**A worked search: matching a target density among crystals that contain rhodium**

We want to find, among 14 crystals that contain rhodium, a crystal with a density of 8.86 g/cm³, allowing 0.30 g/cm³ either way. The density is calculated for one candidate after another with MACE-MPA-0 in MACE 0.3.16. Here is the mean atomic mass of each candidate, known before the search begins.

| candidate | structure | mean atomic mass (u) |
|---|---|---|
| Co11Rh | Pmm2 | 62.60 |
| Al2CuRh2 | P3m1 | 64.67 |
| AlCuRh | Pmmm | 64.48 |
| Sr2RhO4 | I4/mmm | 48.88 |
| Zr2Rh | I4/mcm | 95.12 |
| TiAl8CuRh2 | Cmmm | 44.42 |
| Co4Rh | I4/mmm | 67.73 |
| CuRh | Cmmm | 83.23 |
| Rh6WMo | P-6m2 | 112.16 |
| EuRh2SiAs | Cmcm | 92.16 |
| TiAgRhRu | F-43m | 89.93 |
| Al3CoRh | P3m1 | 48.56 |
| LaSmPt2Rh2 | Imm2 | 147.54 |
| Rh2Ru | Immm | 102.30 |

Earlier results for crystals that contain rhodium show that those with a higher mean atomic mass mostly have a higher density. We can use this to guide our choice. We start with Rh2Ru. The calculation gives 12.04 g/cm³. Too high. The next candidate should have a lower mean atomic mass, so we take Co4Rh, at 67.73 u, and get 9.59 g/cm³. From a linear estimate through the last two points, the target lay near a mean atomic mass of 57.43 u. The nearest candidate left was Co11Rh, with 62.60 u. Its result was 9.23 g/cm³. The result is above the target. Following the rule of thumb, we move to a lower mean atomic mass and choose Sr2RhO4 (48.88 u), which gives 5.72 g/cm³. The search is now finished, and it has not found the crystal we were after. From the rule behind the search and the values computed so far, the mean atomic mass should fall between 48.88 u and 62.60 u. Checking the remaining candidates shows that none of them is in this range. The nearest result came from Co11Rh, at 9.23 g/cm³.